Tuning HfTi2NbO8 (Pmmm) to a chosen mean nearest-neighbour distance by varying the biaxial strain in the (001) plane

We want to find the biaxial strain in the (001) plane that brings the mean nearest-neighbour distance of HfTi2NbO8 (Pmmm) to 1.995 Å, give or take 0.001 Å, using PBEsol in VASP. Runs can be done at -1, 0, +1 and +2 %, but not at any setting in between or beyond.

We start at 0 % and get 1.986 Å.

The value we have is too low, and we know that stretching a crystal usually moves its atoms apart. That points us to +2 %. This run gives 2.001 Å.

A straight line through the last two runs reaches the target at about +1.2 %. The nearest available setting is +1 %, which gives 1.995 Å.

That falls close enough to 1.995 Å, and the search is done.